This section follows a search for the thickness of a film with (111) faces that gives Ni (fcc) a mean nearest-neighbour distance of 2.466 Å, within 0.001 Å, the mean nearest-neighbour distance being calculated with PBE in VASP. It should be kept in mind that the available settings are restricted to 4.1, 6.1, 8.1 and 10.2 Å, and no calculation can be performed between or beyond them.

We begin at 4.1 Å, where the calculation gives 2.442 Å.

Since the first run used a boundary setting and fell short of the target, there was no choice about the direction in which to proceed. The following run, with 8.1 Å, gave 2.466 Å. With this value inside the tolerance, the search comes to an end.